At which share of K replaced by Cs does the volume per atom of KH (rock salt) reach 30.41 Å³, within 0.40 Å³? This is answered with PBEsol calculations in Quantum ESPRESSO. The available settings are limited to 0, 25, 50, 75 and 100 %.

The first run, at 0 %, gives 21.65 Å³. The first run used the setting at one end of the range, and its value came out too low. That leaves only the settings on one side, so 25 % is tried next. It gives 24.52 Å³. From a straight line through the two latest results, the target is expected near 76 %. At 75 %, the nearest setting available, the result is 28.81 Å³. By a linear estimate the target lies at about 94 %. The next run is at the nearest available setting, 100 %: 30.47 Å³. The target was 30.41 Å³. This result is within tolerance, and the search stops here.

Complete run log, in sequence:

```
share replaced (%)  volume per atom (Å³)
0                                  21.65
25                                 24.52
75                                 28.81
100                                30.47
```